For NaCl (rock salt), we are looking for the pressure that gives a mean nearest-neighbour distance of 2.663 Å within 0.007 Å. Each run is an AM05 calculation in ABINIT. For now, the set of settings we can run is limited to 0, 2, 4, 6 and 8 GPa.

First up is the run at 0 GPa, which gives 2.846 Å.

Our current value is too high, and pressure usually brings the atoms closer together. That tells us which side to search, so the next setting was 2 GPa, giving 2.775 Å.

Drawing a straight line through the last two results puts the target near 5.2 GPa. We ran the closest available setting, 6 GPa, and got 2.683 Å.

The value moved toward the target but fell short, so the next run is further along, at 8 GPa, giving 2.649 Å.

The search ends without a match. The target of 2.663 Å falls between the results for 6 GPa and 8 GPa, two neighbouring settings, yet both miss the tolerance. 8 GPa comes closest at 2.649 Å, and interpolating linearly puts the target at roughly 7.2 GPa.